### Finding the biaxial strain in the (11-20) plane that gives Ge2PbC (R3m) the wanted density

Our question is this: which biaxial strain in the (11-20) plane brings the density of Ge2PbC (R3m) to 7.299 g/cm³, to within 0.020 g/cm³? To find out, we run calculations with PBEsol in VASP. For this question, the runs are limited to -1.6, -0.8, 0, +0.8 and +1.6 %. Other settings cannot be computed here.

For a start, we try -1.6 %, which gives 7.503 g/cm³. The value so far is too high. Since stretching a crystal usually lowers its density, the next run uses -0.8 %, and it gives 7.417 g/cm³. A straight line through the last two runs reaches the target at about +0.30 %. The nearest setting available is 0 %, and it gives 7.332 g/cm³. Since the last step helped but fell short, the next run goes further, to +0.8 %. It gives 7.247 g/cm³. The settings 0 % and +0.8 % are neighbours, and the target of 7.299 g/cm³ lies between their results, but neither result is within the tolerance. The closest is 0 %, with 7.332 g/cm³. A straight line between the two results reaches the target at about +0.31 %.